The aim here is to find the biaxial strain in the (001) plane for which NiPdPt2Si4 (Pm) has a density of 9.88 g/cm³, to within 0.01 g/cm³. Calculations were carried out with SIESTA at the PBEsol level. Runs are available at -1.5, -0.75, 0, +0.75 and +1.5 % and at no other settings.

We began at +0.75 %, which yields 9.74 g/cm³. The value obtained so far is too low. Since stretching a crystal usually lowers its density, the next run was made at 0 %, which gives 9.81 g/cm³.

A linear estimate based on the last two points places the target near −0.75 %. We therefore ran at −0.75 %, the closest setting available, and obtained 9.88 g/cm³. With the target of 9.88 g/cm³ now matched within the tolerance, the search ends after three runs.